### Exercise: finding a target longitudinal speed of sound among crystals that contain lithium

Among 11 crystals that contain lithium, which one has a longitudinal speed of sound of 6.66 km/s, to within 0.10 km/s? Each candidate is calculated in turn with LDA, using the unnamed plane-wave code. For every candidate, the mean atomic mass is already known and is given in the following table.

| candidate | structure | mean atomic mass (u) |
|---|---|---|
| LiNiCu2 | P4/mmm | 48.2 |
| Li3PSe4 | I-42m | 46.0 |
| Na2Li2TaNb3O12 | R3 | 35.6 |
| LiAg7 | Fm-3m | 95.3 |
| Li8TiO6 | P6_3cm | 13.3 |
| LiCrO2 | C2/m | 22.7 |
| Li2BrCl | R-3m | 32.3 |
| LiCoO2 | R-3m | 24.5 |
| Na2Li2Ta3NbO12 | R3 | 44.4 |
| Li3PSe3S | Cm | 40.1 |
| Li8SnO6 | P6_3cm | 18.0 |

In earlier results for crystals that contain lithium, crystals with a higher mean atomic mass have usually had a lower longitudinal speed of sound. The search makes use of this trend. The search begins with Li3PSe3S, for which the result is 3.81 km/s. To bring the value up, we pick a crystal with a lower mean atomic mass: Li8SnO6, at 18.0 u. This gives 6.69 km/s. This crystal meets the requirement, so no further candidates need to be checked.